**Which of the crystals that contain aluminium has the wanted minimum direct gap**

Using HSE06 in VASP, we calculate the minimum direct gap of 13 crystals that contain aluminium one by one until a value of 2.764 eV, within 0.100 eV, is found. Before these calculations, the structures were relaxed with a different method, PBEsol. The table below gives the mean atomic mass of each candidate, which is known beforehand.

```json
[
  {"candidate": "Al5As2P3", "structure": "I-4m2", "mean atomic mass (u)": 37.8},
  {"candidate": "Al2Ga2Sb3P", "structure": "P-4m2", "mean atomic mass (u)": 73.7},
  {"candidate": "AlBAs2", "structure": "P3m1", "mean atomic mass (u)": 46.9},
  {"candidate": "AlIn5P6", "structure": "P-4m2", "mean atomic mass (u)": 65.6},
  {"candidate": "Al2InAsP2", "structure": "I-4m2", "mean atomic mass (u)": 50.9},
  {"candidate": "ScAl3In2N6", "structure": "P31m", "mean atomic mass (u)": 36.6},
  {"candidate": "Al2In3P5", "structure": "I-4m2", "mean atomic mass (u)": 55.3},
  {"candidate": "LuScAl2O6", "structure": "P-3m1", "mean atomic mass (u)": 37.0},
  {"candidate": "Al3Sb2P", "structure": "Cmc2_1", "mean atomic mass (u)": 59.2},
  {"candidate": "AlInO3", "structure": "R3c", "mean atomic mass (u)": 38.0},
  {"candidate": "Sc3Al2InN6", "structure": "P3m1", "mean atomic mass (u)": 32.3},
  {"candidate": "Zn2Al3InO8", "structure": "R-3m", "mean atomic mass (u)": 32.5},
  {"candidate": "Al3InSb4", "structure": "Amm2", "mean atomic mass (u)": 85.4}
]
```

Among crystals that contain aluminium, a higher mean atomic mass mostly goes with a smaller minimum direct gap, as earlier results show. This tells us which candidates to try first. The search opens with AlBAs2, which gives 1.141 eV. Too low. Following the rule of thumb, we move to a lower mean atomic mass and calculate Sc3Al2InN6 (32.3 u), which gives 2.752 eV. This crystal therefore meets the target of 2.764 eV within the tolerance, and the search ends after two runs.